# Finding a crystal with a chosen minimum direct gap among crystals of four elements

Our question: which of 14 crystals of four elements has a minimum direct gap of 0.828 eV, within 0.080 eV? We calculate the minimum direct gap for one candidate at a time, with r2SCAN+D3(BJ) in GPAW 26.7.0. Before these calculations, each structure was relaxed with PBE.

To guide the choice, we use the mean atomic mass. It is known for all candidates, as listed below.

```
candidate    structure  mean atomic mass (u)
Al4GaInSb6        P3m1                 85.25
CuBiSCl2          Cmcm                 75.10
Zn2Hg2SeS3          Pm                 88.39
MgZn2CdO4         Amm2                 41.43
Cs2SnI5Cl         I4mm                117.16
AlGa2InO6           R3                 37.72
MgZnCdS3          P3m1                 49.71
Al2GaP2N         I-4m2                 33.27
CdGeAsN           P3m1                 68.49
ZnSnSeC     I2_12_12_1                 68.77
Mg2Zn2SeS3          Pm                 44.32
GaInAsP           P3m1                 72.61
Zn2Cd2SeS3          Pm                 66.34
GaBSbAs            R3m                 69.30
```

For crystals of four elements, past results show a trend. When the mean atomic mass is higher, the minimum direct gap is mostly smaller. We let this guide the search.

1. Candidate one is MgZnCdS3, with a result of 2.085 eV.
2. Above the target, so the next candidate should have a higher mean atomic mass. Al4GaInSb6, at 85.25 u, gives 0.493 eV.
3. A linear estimate from the last two results points to a mean atomic mass near 77.77 u. The closest remaining candidate is CuBiSCl2, with 75.10 u. Its result is 0.819 eV.

This crystal meets the target, 0.828 eV, and we stop after three runs.